The task is to find, among 14 crystals of space group P4/mmm, a crystal whose transverse speed of sound is 1.83 km/s. A deviation of 0.10 km/s is allowed. The calculations use PET-OMat-S in UPET, one crystal after another.

Start with what is known. Earlier calculations give the following volumes per atom for the candidates.

```
candidate,volume per atom (Å³)
Sr2HfCrO6,13.01
TaRh6W,14.56
TaVFe2,12.92
CdCoO2,12.03
AlSnAsSe,22.90
Pt4SiGe,16.44
SnPb3Te2S2,31.10
NbAlCN,10.42
TiTaMo2,16.36
Sn4Te2SeS,29.84
TaCu2Ru,13.89
Zr2NiPt,17.70
FeCoPtMo,13.46
Ge2TeS,24.02
```

What do earlier results tell us? For crystals of space group P4/mmm, the transverse speed of sound is mostly lower when the volume per atom is larger. We pick candidates with this in mind.

1. The first candidate is NbAlCN. Its transverse speed of sound comes out as 4.65 km/s.
2. The value is above the target. The next candidate should have a larger volume per atom. We take SnPb3Te2S2, whose volume per atom is 31.10 Å³. The result is 1.77 km/s.

This matches the target of 1.83 km/s, so this crystal is the answer.